Finding the strain along [001] under uniaxial stress that gives LiLa4AuO8 (Cmmm) a target mean nearest-neighbour distance

The task is to find the strain along [001] under uniaxial stress that gives LiLa4AuO8 (Cmmm) a mean nearest-neighbour distance of 2.2624 Å, to within 0.0010 Å. The runs use PET-OMat-S in UPET. Calculations are available only at the following settings: 0, +1.5, +3 and +4.5 %.

At 0 %, the result is 2.2415 Å. The value so far is too low. Since stretching a crystal usually moves its atoms apart, the next run moves to +1.5 %, which gives 2.2481 Å. From the last two runs, a linear estimate gives about +4.7 %. The closest available setting, +4.5 %, yields 2.2618 Å. The search is complete, since the result now meets the target of 2.2624 Å within the tolerance. It used three runs.

For reference, the runs are repeated below in the sequence in which they were performed.

| strain (%) | mean nearest-neighbour distance (Å) |
|---|---|
| 0 | 2.2415 |
| 1.5 | 2.2481 |
| 4.5 | 2.2618 |